Screening crystals of four elements for a chosen value of effective hole mass

I looked for a crystal among 11 crystals of four elements whose effective hole mass is 1.64 mₑ, allowing 0.05 mₑ either way, using r2SCAN+D3(BJ) in the unnamed code on one candidate at a time.

For reference, here is the band gap of every candidate from earlier calculations.

| candidate | structure | band gap (eV) |
|---|---|---|
| ScGaAu2S4 | P-3m1 | 1.2 |
| Zr3TiSe4S4 | Cm | 0.5 |
| Al2CuAgS4 | I-42m | 1.9 |
| BaCaW2S8 | I-4 | 1.4 |
| Cd5Te2Se2S | R3m | 0.5 |
| ZrHf2TiO8 | I-4 | 3.9 |
| BaScIO2 | Cmcm | 3.5 |
| Zn2Ge2AsP3 | C2 | 1.3 |
| MgBiSbO6 | P4_2nm | 0.8 |
| ZrHf2Se2S4 | Cm | 1.0 |
| Ga4TeSe2S | Cm | 1.3 |

In earlier results for crystals of four elements, the band gap and the effective hole mass mostly rise together, with a larger band gap usually meaning a larger effective hole mass. This guides my choice.

The first candidate is BaCaW2S8, and its effective hole mass comes out as 1.51 mₑ. That is too low, so I take a crystal with a larger band gap: Al2CuAgS4, with 1.9 eV. It gives 0.70 mₑ. Against the rule of thumb, Al2CuAgS4 takes the value further from the target. So the band gap is not the only factor, and the search continues. To bring the value up I go to a larger band gap: ZrHf2TiO8 at 3.9 eV gives 1.67 mₑ. That matches the target of 1.64 mₑ, so the search ends here after three runs.